The target is a change in volume per atom of 1.357 %, with a tolerance of 0.100 %, and the candidates are 11 point defects in crystals that contain antimony. Their change in volume per atom is calculated one by one with PBEsol in VASP. The following table collects the distance to the site's neighbours of every candidate, taken from earlier calculations.

| candidate | crystal structure | defect | mean distance to neighbours (Å) |
|---|---|---|---|
| Al2Ga2SbAs3 | P-4m2 | Se-doped, cell of 32 atoms | 2.565 |
| AuSb2 | Pa-3 | 6.25% Sn | 2.799 |
| In5SbAs4 | R3m | 20% Mg | 2.626 |
| GaAlSb2 | Pm | In-doped, cell of 24 atoms | 2.777 |
| Al3GaSb4 | R3m | Si-doped, cell of 32 atoms | 2.457 |
| AlIn2Sb3 | I-4m2 | 10% Ge | 2.721 |
| AlAgSb4O12 | P2/m | 25% Sn | 2.069 |
| CoSbS | P2_13 | N-doped, cell of 24 atoms | 2.173 |
| Al4GaSb5 | Imm2 | 20% Te | 2.732 |
| PdSb2 | Pa-3 | 12.5% Ge | 2.611 |
| NiSbS | P2_13 | 25% Pb | 2.631 |

Earlier results for point defects in crystals that contain antimony indicate that a larger distance to the site's neighbours mostly goes together with a larger change in volume per atom. The choice of candidates was based on this. The search begins with N-doped CoSbS, for which the calculation gives −2.426 %. Since the result lies below the target, the next candidate should have a larger distance to the site's neighbours. This is Al4GaSb5 with 20% Te, with 2.732 Å, and its calculation gives 1.212 %. The last two results define a straight line that reaches the target at a distance to the site's neighbours of about 2.754 Å. Of the candidates not yet calculated, In-doped GaAlSb2 (2.777 Å) is closest, and its result is 1.674 %. At this point the search comes to an end without a match. Taken together, the results so far and the rule that guided the search place the wanted crystal at a distance to the site's neighbours between 2.732 Å and 2.777 Å, yet none of the candidates not yet tried falls in that interval. The closest result was that of Al4GaSb5 with 20% Te, at 1.212 %.